The goal is the biaxial strain in the (111) plane that brings the minimum direct gap of LiF (rock salt) to 9.139 eV, with a tolerance of 0.010 eV. The runs use PBEsol in VASP. We can run calculations only at -0.5, 0, +0.5 and +1 %.

A first run at 0 % returns 9.088 eV.

The value lies below the target. A single run gives no direction, so we try +0.5 % next and obtain 8.993 eV.

A straight line through the two latest results meets the target near -0.27 %, so the next run uses -0.5 % and returns 9.145 eV.

This lies within the tolerance of the target, so the search ends here.

All runs described above appear in the table below, in the order in which they ran.

| strain (%) | minimum direct gap (eV) |
|---|---|
| 0 | 9.088 |
| 0.5 | 8.993 |
| -0.5 | 9.145 |